Here's a search for the pressure at which Se (C2/m) has a change in volume per atom of −6.829 % (tolerance 0.300 %). All runs are PBE, done in GPAW. Only 1.5, 3, 4.5 and 6 GPa are available as settings for the runs, so intermediate values can't be checked directly.

At 1.5 GPa, the first calculation comes out at −2.610 %.

Since the first run used an extreme setting and its value was too high, the search can only move one way from there. The next run, with 4.5 GPa, gave −6.744 %. That's within the tolerance, so the search is done.